The study seeks the biaxial strain in the (001) plane at which WSnO5 (Pm) has a minimum direct gap of 1.005 eV, within 0.008 eV. We run PBEsol in GPAW to find it. Runs are available at -1, -0.5, 0, +0.5 and +1 % and at no other setting.

At +0.5 %, the first calculation yields 0.861 eV. Too low so far. Lacking a direction from a single run, we calculate at -0.5 % and obtain 0.921 eV.

The change points the right way but falls short. We go on to -1 % and obtain 1.000 eV. With this the search reaches 1.005 eV within the tolerance and stops.